The aim is to find the biaxial strain in the (0001) plane that gives ZrN (NiAs type) a density of 7.394 g/cm³, to within 0.020 g/cm³. We run calculations with PBEsol in VASP to find it. The runs are limited to -1.6, -0.8, 0, +0.8 and +1.6 %.

We start at -1.6 %. The result is 7.581 g/cm³.

The result was too high, so the setting had to change. From physics, stretching a crystal usually lowers its density. This points to 0 %, which gave 7.404 g/cm³. This result is within the tolerance. The search took two runs in total.